At which strain along [111] under uniaxial stress does Fe4Co3Ni (Im-3m) have a uniaxial stress of -6.90 GPa, within 0.60 GPa? To find out, we run PBE calculations in VASP 6.6.1 at several settings. Here the available settings are -2, -1, +1 and +2 %, and results exist for no others.

We begin at -1 % and obtain -3.13 GPa.

We know that more stretching needs more tensile stress. With the value so far too high, this tells us to continue with -2 %, and that run yields -6.61 GPa.

That is close enough to the target, and the search is complete after two runs.